# Crystals that contain arsenic: selection of a crystal with a given Debye temperature

This search concerns 10 crystals that contain arsenic, of which one with a Debye temperature within 6.00 K of 261.50 K is to be found. Each candidate is evaluated separately in UPET 0.3.1 with PET-OMat-S. Earlier calculations provide the mean nearest-neighbour distance for every candidate, as shown below.

| candidate | structure | mean nearest-neighbour distance (Å) |
|---|---|---|
| In8Sb3As4N | P3m1 | 2.6404 |
| Al2SbAs | P-4m2 | 2.5594 |
| Hf2Ni8As3P | Amm2 | 2.3607 |
| Al2Ga3Sb3AsP | Cm | 2.5172 |
| Al2GaInSb3As | Pm | 2.6183 |
| K2NiAs2 | Cmcm | 2.7690 |
| AlIn6As2N5 | R3m | 2.2315 |
| In3AsPN | P3m1 | 2.4007 |
| HfCrAs4 | Cm | 2.5897 |
| Al2Ga4As3P3 | Cm | 2.4111 |

Among crystals that contain arsenic, a larger mean nearest-neighbour distance has mostly been found together with a lower Debye temperature in earlier results, and the search is guided accordingly. In8Sb3As4N was calculated first and yielded 166.38 K. To bring the value up, the next pick had a smaller mean nearest-neighbour distance. It was In3AsPN, whose mean nearest-neighbour distance was 2.4007 Å, and the result was 258.42 K. The target of 261.50 K is thereby met within the tolerance, and this crystal is identified as the one sought.